The question is at which biaxial strain in the (001) plane the in-plane stress of Ti2CuS4 (spinel) comes to 2.073 GPa, within 0.200 GPa. It was answered by calculations with GFN1-xTB using tblite. Calculations can be performed only at the following settings: -2, -1, +1 and +2 %.

At -1 %, the first calculation yielded -1.053 GPa.

The result up to this point was too low. This, together with the fact that more stretching needs more tensile stress, led to +2 % being calculated next, and 2.014 GPa was obtained.

With this, the target was reached to within the tolerance after two runs in total.